## Finding the biaxial strain in the (001) plane that gives AlInAs2 (P-4m2) a chosen band gap

Here the band gap of AlInAs2 (P-4m2) should come out at 1.27 eV, within 0.01 eV. The unknown is the biaxial strain in the (001) plane. We search for it with G0W0@PBE runs in VASP. The calculations used structures already relaxed with a different method, PBEsol. Bear in mind that the runs are limited to 0, +0.75, +1.5 and +2.25 %.

A first calculation at 0 % gives 1.36 eV. Starting at an extreme setting gave a value that was too high. Only one direction is now open. The next run uses +1.5 % and returns 1.31 eV.

A linear estimate from the last two points puts the target near +2.70 %. We run at +2.25 %, the closest setting on offer, and get 1.27 eV. Done. At +2.25 % we get 1.27 eV, which meets the target of 1.27 eV.

The following table gathers the runs just described. The order is that in which they were made.

| strain (%) | band gap (eV) |
|---|---|
| 0 | 1.36 |
| 1.5 | 1.31 |
| 2.25 | 1.27 |